The strain normal to the plane of C (Ia-3) is to be brought to -0.338 %, within 0.070 %, by choosing the biaxial strain in the (110) plane. The calculations use SevenNet with SevenNet-l3i5+D3(BJ). Calculations can be done at -2.4, -1.2, +1.2 and +2.4 % and at no other setting.

The search begins at -1.2 %, with a result of 0.328 %. It is known that a crystal that is stretched in a plane usually gets thinner across it. With the current value too high, the search continues at +1.2 %, which yields -0.343 %. This is within the tolerance, and the search ends.